Target: a Debye temperature of 274 K within 10 K. Candidates: 10 crystals of space group Pm-3m. Calculations: PET-OMat-S, UPET, one at a time.

Values of volume per atom from earlier calculations are as follows.

```
candidate  volume per atom (Å³)
K3TeF                     30.28
Sc3MnS4                   17.61
ZrRu3C                    13.69
Sc3GaC                    18.03
Se                        22.79
Ca3GeAs                   33.41
NiPd3Si8                  15.58
Ca3GeN                    22.43
Ba4Se3S                   36.48
TaNb3B4                   12.31
```

Trend for crystals of space group Pm-3m from earlier results: larger volume per atom, mostly lower Debye temperature. The candidates are chosen accordingly. First candidate: Ba4Se3S, with a Debye temperature of 214 K. Below the target, so the choice moves to a smaller volume per atom. Ca3GeAs (33.41 Å³) gives 281 K. Ca3GeAs meets the target with 281 K, after two runs.